### Selecting a crystal by longitudinal speed of sound from crystals of space group P2/m that contain selenium

Among 9 crystals of space group P2/m that contain selenium, we look for one whose longitudinal speed of sound equals 4.096 km/s, within 0.060 km/s, calculating one candidate after another with PET-OMat-S in UPET 0.3.1. For each candidate, earlier calculations supply the mean nearest-neighbour distance, shown in the table that follows.

| candidate | mean nearest-neighbour distance (Å) |
|---|---|
| Ge4Te2SeS | 2.84 |
| Sn4Te2SeS | 3.03 |
| CaLuScTe2Se2 | 2.82 |
| Pb4TeSeS2 | 3.07 |
| Ge3SeS2 | 2.74 |
| Pb3SeS2 | 3.02 |
| Pb4Te2SeS | 3.12 |
| FeRuTe2Se2 | 2.47 |
| CaY2Se4 | 2.87 |

Among crystals of space group P2/m that contain selenium, a larger mean nearest-neighbour distance mostly goes with a lower longitudinal speed of sound, according to earlier results. The search uses this to choose among the candidates.

We start with FeRuTe2Se2, which gives 4.988 km/s. The result lies above the target. We move to a larger mean nearest-neighbour distance and take Ge3SeS2 (2.74 Å), which yields 4.713 km/s. This is too high, so the next candidate has a larger mean nearest-neighbour distance: CaY2Se4, at 2.87 Å. It gives 4.127 km/s. This crystal matches the target of 4.096 km/s, so no further candidate is needed.